Using CP2K 2026.2 with PBE, we search for the strain along [001] under uniaxial stress at which the density of Co2PdPtO4 (C2/m) equals 9.422 g/cm³ within 0.007 g/cm³. The runs are restricted to 0, +1, +2 and +3 %, and no other settings can be used.

The first run, at 0 %, gives 9.467 g/cm³. Our value is too high. It is known that stretching a crystal usually lowers its density, so the search continues with +2 %. This gives 9.368 g/cm³.

A straight line through the last two runs reaches the target at about +0.9 %. The nearest available setting is +1 %, which gives 9.418 g/cm³. This is within the tolerance, so the search stops here.